For GaAlN2 (P3m1), the thickness of a film with (11-20) faces is sought at which the electron affinity comes to 3.22 eV, with a tolerance of 0.02 eV. Each run uses HSE06@PBE as implemented in GPAW 26.7.0. Structural relaxation preceded the calculations and was carried out with PBE. The available runs are restricted to the settings 4.8, 6.3, 7.9 and 9.5 Å.

The search starts at 4.8 Å, where the result is 3.59 eV. Because the initial run was made at the extreme setting and its value was too high, the search could continue in one direction only. At 7.9 Å the value is 3.28 eV. Moving further in the same direction, to 9.5 Å, gives 3.22 eV, since the previous step was insufficient. With this result the target of 3.22 eV is met within the tolerance, and the search ends.